On the choice of biaxial strain in the (0001) plane for a given volume per atom of Ti2Si3C5 (R3m)

Calculations with r2SCAN, performed in VASP, are used to determine the biaxial strain in the (0001) plane at which the volume per atom of Ti2Si3C5 (R3m) equals 11.00 Å³ to within 0.04 Å³. Within this study, a crystal can be evaluated at -2.4, -1.2, 0, +1.2 and +2.4 % only.

Starting at 0 %, one obtains 11.43 Å³.

The result up to this point is too high. Given that stretching a crystal usually gives it more volume, the setting -2.4 % is examined next. It gives 11.01 Å³.

The result lies within the tolerance, so the search is concluded.